### Finding the strain along [100] under uniaxial stress that gives Ga3Co (P4_2/mnm) a chosen uniaxial stress

SevenNet-l3i5 calculations in SevenNet are used to find the strain along [100] under uniaxial stress at which the uniaxial stress of Ga3Co (P4_2/mnm) equals -0.85 GPa to within 0.20 GPa. Runs are available at -2, -1, +1 and +2 % and at no other settings.

We begin at +1 % and obtain 0.83 GPa. The value obtained so far is too high. Since more stretching needs more tensile stress, the next run uses -2 %, which gives -1.62 GPa. The linear estimate from the last two runs is about -1.1 %. The nearest setting we can use is -1 %, and it gives -0.82 GPa. The result is close enough to the target of -0.85 GPa, and no further runs are needed.